# How to screen crystals of two elements for a target maximum zone-centre phonon frequency without LO shift

Using r2SCAN+rVV10 in VASP 6.6.1, we will calculate the maximum zone-centre phonon frequency without LO shift of 10 crystals of two elements one by one until we find one at 973.3 cm⁻¹, allowing a deviation of 20.0 cm⁻¹. From earlier calculations we already know the volume per atom of each candidate. The table lists them.

| candidate | structure | volume per atom (Å³) |
|---|---|---|
| GeS | R3m | 20.439 |
| SnSe | Pnma | 27.157 |
| NiMo | WC type | 13.121 |
| PtO2 | CdI2 type | 11.381 |
| GeSn | zinc blende | 28.391 |
| InSb | zinc blende | 34.757 |
| TiS3 | P2_1/m | 18.557 |
| SnS | P4/nmm | 25.317 |
| SiO2 | rutile | 7.762 |
| MgAg | CsCl type | 17.750 |

What do earlier results for crystals of two elements tell us? Mostly, a larger volume per atom goes together with a lower maximum zone-centre phonon frequency without LO shift, and we will let this guide the choice.

As a first try, SnS gives 217.6 cm⁻¹.

That falls short, so the next candidate is SiO2, with a smaller volume per atom of 7.762 Å³. Its result is 963.8 cm⁻¹.

This crystal matches the target, which ends the search after two runs.